Calculations with PET-OMat-S in UPET are used to find, among 9 crystals of space group Cmmm that contain gallium, a crystal whose bulk modulus equals 91.3 GPa to within 4.0 GPa. Only one candidate is calculated at a time. The following table lists the formation energy of the candidates as determined in earlier calculations.

```
candidate   formation energy (eV/atom)
Al3Ga                            0.025
Mn6AlGa                         -0.124
Al2GaPtRu2                      -0.709
GdGa2Ni                         -0.629
Ce2GaSb4As                      -0.558
GaIn3                            0.025
Y2AlGaPt8                       -0.928
Y2AlGaCo8                       -0.251
HfMnGa2                         -0.253
```

The choice of the next candidate was guided by earlier results for crystals of space group Cmmm that contain gallium, according to which the bulk modulus mostly falls as the formation energy rises. Starting with GaIn3, a value of 41.5 GPa is obtained. This result is too low, so a crystal with a lower formation energy is taken next: HfMnGa2, with a formation energy of -0.253 eV/atom. It gives 93.4 GPa. HfMnGa2 meets the target with 93.4 GPa, after two runs.